## Finding the biaxial strain in the (001) plane that gives HfSnO4 (Cmmm) a set mean nearest-neighbour distance

At which biaxial strain in the (001) plane does HfSnO4 (Cmmm) reach a mean nearest-neighbour distance of 2.0930 Å, within 0.0002 Å? PBE calculations in VASP answer this. The available settings are -1, -0.5, 0, +0.5 and +1 %, and no others.

First, at 0 %, the result is 2.0918 Å. The value is too low. Since stretching a crystal usually moves its atoms apart, the next setting is +0.5 %, which gives 2.0925 Å.

The last two runs, joined by a straight line, point to about +0.86 %. At +1 %, the closest available, the result is 2.0931 Å. This matches 2.0930 Å within the tolerance. The search ends after three runs.